LuH2 (fluorite): setting the density by biaxial strain in the (110) plane

This entry tracks a search over biaxial strain in the (110) plane for LuH2 (fluorite). The target is a density of 9.27 g/cm³ within 0.02 g/cm³, and each run uses r2SCAN in VASP 6.6.1. Runs can be done at -0.75, 0, +0.75 and +1.5 % only.

The search starts at 0 %, which gives 9.38 g/cm³. Because stretching a crystal usually lowers its density, a value that is too high means stepping toward +1.5 %. Result: 9.17 g/cm³.

From the last two runs, a linear estimate gives roughly +0.79 %. The closest setting that can be run is +0.75 %, and it yields 9.28 g/cm³. This meets the tolerance. Search finished.